### Finding the share of Zn replaced by Mg at which Zn3CdTe2Se2 (Cmm2) reaches a target transverse speed of sound

Which share of Zn replaced by Mg gives Zn3CdTe2Se2 (Cmm2) a transverse speed of sound of 1.99 km/s, within 0.01 km/s? Runs with PBE in VASP 6.6.1 are carried out until this is settled. Each run must use one of the following settings: 0, 33.3, 66.7 and 100 %.

A first calculation is made at 66.7 %. The result is 1.89 km/s. Too low so far. To find out which way the value moves, we try 0 % and obtain 1.99 km/s. Since this is within the tolerance, the search is complete.